Setting the minimum direct gap of Ga2In2Se3S (P3m1) through control of biaxial strain in the (0001) plane

For Ga2In2Se3S (P3m1), the biaxial strain in the (0001) plane is sought at which the minimum direct gap comes to 0.42 eV, with a tolerance of 0.04 eV. Each run uses r2SCAN+D3(BJ) as implemented in GPAW. Before these calculations, all structures were relaxed with PBE+D3(BJ). The available runs are restricted to the settings -2, -1, 0, +1 and +2 %.

A first calculation at +1 % gives 0.59 eV. The value is too high, but one run alone does not indicate the direction of change, so a second run follows at +2 %, giving 0.45 eV. The result agrees with the target of 0.42 eV within the tolerance, so no further run is needed.